**Dependence of the lattice parameter c of K3Ta3B2O12 (P-62m) on the share of K replaced by Rb**

The aim is to find the share of K replaced by Rb at which the lattice parameter c of K3Ta3B2O12 (P-62m) reaches 3.923 Å, within 0.001 Å. Calculations with PBEsol in VASP are used to answer this. Calculations are available only at the settings 0, 33.3, 66.7 and 100 %.

Starting at 33.3 %, the calculation produces 3.915 Å. This is too low. A single run does not show which way the setting should move, so a second run is made at 0 %. It gives 3.908 Å. A straight line through the last two runs reaches the target at about 71 %. The nearest available setting is 66.7 %, which gives 3.923 Å. That result is within the tolerance, and the search is complete after three runs.